# Computational screening of crystals of space group I4/mcm by minimum direct gap

Using VASP with HSEsol, minimum direct gap is calculated candidate by candidate to find which of 10 crystals of space group I4/mcm reaches 4.016 eV within 0.100 eV. Before the present calculations, each structure was relaxed with PBE. Known values of mean atomic mass for all candidates are given in the following table.

| candidate | mean atomic mass (u) |
|---|---|
| Ba3HfO5 | 74.5 |
| Ba3TiO5 | 60.0 |
| LaLuO3 | 72.4 |
| LaAlO3 | 42.8 |
| LaScO3 | 46.4 |
| RbBa4Sb3O | 112.9 |
| SrSnO3 | 50.9 |
| MgPbSe2 | 97.4 |
| KBa4Sb3O | 107.7 |
| Ba4NaSb3O | 106.0 |

Guided by earlier results for crystals of space group I4/mcm, in which a higher mean atomic mass mostly accompanies a smaller minimum direct gap, the search picks candidates accordingly. The first candidate, LaAlO3, gives a minimum direct gap of 4.991 eV. Next is Ba3TiO5, whose mean atomic mass of 60.0 u is higher. Its result is 4.079 eV. Matching the target of 4.016 eV, this crystal is the one sought, found after two runs.